For TaNbSb2O10 (Pm), the biaxial strain in the (001) plane is sought at which the mean nearest-neighbour distance comes to 1.945 Å, with a tolerance of 0.002 Å. The runs are PET-MAD-S 1.6 calculations performed in UPET. The set of settings at which runs are possible is limited to -2.4, -1.2, 0, +1.2 and +2.4 %.

Starting at -1.2 %, the calculation returns 1.913 Å. The current value is too low. It is known that stretching a crystal usually moves its atoms apart. The search therefore moves to +1.2 %, which yields 1.937 Å.

From a linear estimate based on the last two runs, the target lies at about +2.0 %. The next run is therefore made at +2.4 %, the nearest available setting, and gives 1.946 Å. The result is within the tolerance, so the search is complete after three runs.

The table below lists every run from the preceding description, ordered by time of execution.

```
strain (%)  mean nearest-neighbour distance (Å)
-1.2                                      1.913
1.2                                       1.937
2.4                                       1.946
```